**Search among crystals of two elements for a crystal with a set density**

It is to be found which of 13 crystals of two elements reaches a density of 5.7 g/cm³ to within 0.4 g/cm³. For this, PBE calculations in VASP 6.6.1 are run on one candidate at a time. The mean atomic mass of each candidate is already known and is listed below.

| candidate | structure | mean atomic mass (u) |
|---|---|---|
| TaC | P3m1 | 96.48 |
| AuPt | R-3m | 196.03 |
| WC | zinc blende | 97.93 |
| AlCu | Pmmn | 45.26 |
| AgW2 | CdI2 type | 158.52 |
| SiSn | Pmma | 73.40 |
| AlIn2 | I4/mmm | 85.54 |
| V3Rh | Pm-3n | 63.93 |
| NiMo2 | fluorite | 83.53 |
| InBi | wurtzite | 161.90 |
| HgS | rock salt | 116.33 |
| Ni3Cu | Cu3Au type | 59.91 |
| ZnPb3 | Fm-3m | 171.74 |

In choosing candidates, use is made of earlier results for crystals of two elements, in which a higher density was mostly found where the mean atomic mass was higher.

A first calculation was made for AuPt, giving 19.5 g/cm³. Since the result was too high, AlCu was chosen next for its lower mean atomic mass of 45.26 u. A value of 5.5 g/cm³ was obtained. This crystal is therefore taken to be the one sought, and the search is concluded after two runs.